For RuO4 (P-43n), the goal is an effective hole mass of 3.293 mₑ within 0.020 mₑ, and the pressure that gives it is sought through rev-vdW-DF2 calculations in CP2K. Structures used here come from an earlier relaxation with r2SCAN+D3(BJ). Only the settings 0, 0.5, 1 and 2 GPa were available for the runs.

At 0 GPa, the first run yields 3.644 mₑ.

A value above the target came from the very first run, which used an extreme setting. Only the settings on the opposite side are left, and 0.5 GPa is tried next, giving 3.510 mₑ.

Drawing a straight line through the last two results puts the target at about 1.31 GPa. Of the available settings, 1 GPa is nearest, and it gives 3.421 mₑ.

The last two runs, joined by a straight line, point to about 1.72 GPa. The run is made at 2 GPa, the nearest available setting, with a result of 3.307 mₑ.

Here the target of 3.293 mₑ is met within the tolerance, after four runs in total.